**Which of the crystals that contain selenium reaches a target formation energy**

The question is which of 10 crystals that contain selenium has a formation energy of -1.92 eV/atom, to within 0.04 eV/atom. We answer it with PBEsol calculations in Quantum ESPRESSO 7.5, one candidate at a time.

We list the known mean atomic mass of all candidates below.

| candidate | mean atomic mass (u) |
|---|---|
| MgZnSe2 (P3m1) | 61.9 |
| BaSe2 (C2/c) | 98.4 |
| ZnCd4Se5 (I-4m2) | 91.0 |
| Cd2PbTe2Se (Cm) | 127.7 |
| CaZnSe2 (P3m1) | 65.8 |
| SrRuSe3 (Imma) | 85.1 |
| Sr2TeSeO6 (Pm) | 47.8 |
| Li2VSe2 (P-4m2) | 44.6 |
| Mg2Hg4Te3Se3 (P3m1) | 122.6 |
| In4CdP4Se (R3m) | 77.5 |

For crystals that contain selenium, earlier results link a higher mean atomic mass to a higher formation energy in most cases, which directs the search.

Starting with SrRuSe3, we find a formation energy of -0.70 eV/atom.

Being above the target, this points to a crystal with a lower mean atomic mass, and Sr2TeSeO6, at 47.8 u, yields -1.94 eV/atom.

This crystal meets the requirement, and no further candidates need checking.